### How to find the isotropic strain that gives Cu (fcc) a wanted volume per atom

Using r2SCAN in the unnamed plane-wave code, we calculate the volume per atom of Cu (fcc) at several settings of the isotropic strain, looking for the one that gives 11.86 Å³ within 0.03 Å³. Runs are available at 0, +0.5, +1, +1.5, +2, +2.5 and +3 % and at no other settings.

We start at 0 % and get 11.44 Å³.

Our current value is too low. Because a stretched lattice has more volume per atom, the next run uses +0.5 %, and the result is 11.61 Å³.

Since the last step helped but fell short, the next run is at +1 %, further along. It gives 11.79 Å³.

The last step went the right way but not far enough, so we go further, to +2 %. This gives 12.14 Å³.

With the target between the runs at +1 % and +2 %, the natural next step is +1.5 %. There we obtain 11.96 Å³.

No setting reaches the target within the tolerance. The target of 11.86 Å³ lies between the results for the neighbouring settings +1 % and +1.5 %, but neither result is close enough. The closest is +1 %, with 11.79 Å³. A straight line between the two results reaches the target at about +1.21 %.